**On the choice of pressure that gives Ru3Mo2 (P3m1) a desired volume per atom**

We ask what pressure brings the volume per atom of Ru3Mo2 (P3m1) to 13.63 Å³, allowing a deviation of 0.03 Å³. The answer is sought through calculations with PBEsol in VASP. The calculations, however, can be carried out only at the settings 0, 4, 8 and 12 GPa, and the answer must therefore be sought among these values.

A first calculation at 0 GPa yields 14.15 Å³. It is known that pressure lowers the volume per atom. With the current value too high, this fixes the side on which the search must continue, and the run with 4 GPa returned 13.97 Å³. On a linear estimate based on the last two runs the target lies at roughly 11.6 GPa. Of the settings available, 12 GPa comes closest, and there the result is 13.65 Å³. The result falls within the tolerance of the target, and the search is complete after three runs.